## Finding a crystal with a wanted minimum direct gap among crystals of space group Cm

I searched 11 crystals of space group Cm for a minimum direct gap of 1.4 eV, allowing 0.1 eV. The calculations were made with r2SCAN+D3(BJ)-ATM in the unnamed code, one candidate after another. Before these calculations, the structures were relaxed with PBEsol. The table below lists the mean atomic mass of each candidate, which was known beforehand:

| candidate | mean atomic mass (u) |
|---|---|
| ScInN2 | 46.9 |
| Sc2AlInN4 | 36.0 |
| AlGa3O6 | 33.2 |
| Cd4Se3S | 89.8 |
| Mg5CdO6 | 27.5 |
| Mg5SnO6 | 28.0 |
| GaInN2 | 53.1 |
| AlIn4Sb2P3 | 82.3 |
| Y3AlO6 | 39.0 |
| MgZn6CdO8 | 41.1 |
| Mg5ZnO6 | 23.6 |

Earlier results for crystals of space group Cm show that those with a higher mean atomic mass mostly have a smaller minimum direct gap. I used this to guide the choice of candidates.

Starting with AlIn4Sb2P3, I obtained a minimum direct gap of 0.3 eV.

The result being too low, the next candidate was GaInN2, which has a lower mean atomic mass (53.1 u). It gave 0.8 eV.

This value is too low. A lower mean atomic mass was called for, so I chose MgZn6CdO8, at 41.1 u, which gave 1.3 eV.

That result identifies the crystal I was looking for, and no further candidates were examined.